Here we search 11 crystals of space group P3m1 that contain germanium for an elastic constant C44 of 36.0 GPa, to within 1.0 GPa. Each candidate is calculated in turn with SevenNet-l3i5, using SevenNet 0.13.0.

Earlier calculations already give the volume per atom of each candidate:

```
candidate   volume per atom (Å³)
MgGeN2                     12.31
Co2Ni2SiGe                 11.21
GeSnPb2                    35.03
CsRbGeF6                   18.90
Ni2Pt2SiGe                 14.29
GeSnPbC                    22.80
Si3GeSn2                   25.41
Mo2GeSn                    20.66
SiGe3Sn2                   26.95
TaSi7Ge4C4                 15.12
TiGeC2                     12.78
```

Previous results for crystals of space group P3m1 that contain germanium point to a simple pattern. Where the volume per atom is larger, the elastic constant C44 is mostly lower, and the search follows that. Candidate one is CsRbGeF6, and it gives 6.1 GPa. Since the value falls short, we turn to MgGeN2, with a smaller volume per atom of 12.31 Å³. The result is 53.6 GPa. By a straight line through the two latest points, the target corresponds to a volume per atom of about 14.75 Å³. We pick TaSi7Ge4C4, at 15.12 Å³, and get 5.5 GPa. The last two results, taken on a straight line, suggest a volume per atom of roughly 13.34 Å³. Nearest to that among the rest is TiGeC2 (12.78 Å³), giving 41.7 GPa. Using a linear estimate, a volume per atom of about 13.15 Å³ should hit the target. The best match left is Ni2Pt2SiGe, with 14.29 Å³, and its result is 35.6 GPa. That is a match, which ends the search after five runs.